**Searching among crystals of space group P-3m1 for a given maximum zone-centre phonon frequency without LO shift**

Calculations with PBEsol in GPAW are used to search 11 crystals of space group P-3m1 for one whose maximum zone-centre phonon frequency without LO shift comes to 315.2 cm⁻¹, allowing a deviation of 20.0 cm⁻¹, with one candidate calculated at a time. As a starting point, the table below collects the bulk modulus of each candidate, as obtained in earlier calculations.

| candidate | bulk modulus (GPa) |
|---|---|
| AlCu2Pt | 171.0 |
| KTlI2 | 14.9 |
| Ba2SnS3 | 50.6 |
| Ta2NbC3 | 337.0 |
| Ta2Mo | 227.4 |
| AlCu2Ru | 178.6 |
| KTlCl2 | 20.9 |
| KTlBr2 | 18.0 |
| Ge3SeS2 | 70.1 |
| ScAl2InO6 | 204.2 |
| Zr2HfN3 | 276.4 |

Earlier results for crystals of space group P-3m1 show that those with a higher bulk modulus mostly have a higher maximum zone-centre phonon frequency without LO shift, and this trend guides the choice of candidates. The search begins with Ta2NbC3, whose maximum zone-centre phonon frequency without LO shift comes out as 671.3 cm⁻¹. Because the value exceeds the target, AlCu2Pt is tried next, since its bulk modulus of 171.0 GPa is lower. It returns 329.5 cm⁻¹. With this result, the crystal in question is identified as the one that was sought, after two runs in total.